Matching a wanted formation energy within crystals that contain gallium

Which of 14 crystals that contain gallium has a formation energy of -2.324 eV/atom, within 0.080 eV/atom? To find out, I calculated the formation energy with r2SCAN in VASP 6.6.1 for one candidate after another.

Here are the candidates with their mean nearest-neighbour distance, as found in earlier calculations:

| candidate | structure | mean nearest-neighbour distance (Å) |
|---|---|---|
| ScGa2In3N6 | C2/m | 2.196 |
| Al2Ga6AsP7 | P3m1 | 2.369 |
| NbGaO4 | C2/m | 1.885 |
| GaAlAs2 | Pmc2_1 | 2.452 |
| Al4GaP5 | Imm2 | 2.367 |
| Ga2CuPS2 | I-4m2 | 2.311 |
| Ga5InAs6 | P3m1 | 2.463 |
| V4GaTe8 | F-43m | 2.662 |
| AlGa4As5 | Cm | 2.453 |
| GaAgO2 | P3m1 | 2.037 |
| Ga4InSb4P | I-4 | 2.543 |
| GaSe | I4/mmm | 2.471 |
| Ga6Cu2AsP3Te4 | Fmm2 | 2.453 |
| VGaO4 | C2/m | 1.780 |

Earlier results show that, among crystals that contain gallium, a larger mean nearest-neighbour distance mostly goes with a higher formation energy. This guided which candidate I tried next. First I calculated V4GaTe8 and got -0.525 eV/atom. That is too high, so I moved to a crystal with a smaller mean nearest-neighbour distance: GaAgO2, at 2.037 Å. It gave -1.389 eV/atom. To bring the value down, I turned to a crystal with a smaller mean nearest-neighbour distance. That was VGaO4, at 1.780 Å, which gave -2.337 eV/atom. With this result within the tolerance, the search is over after three runs, and this is the crystal I was after.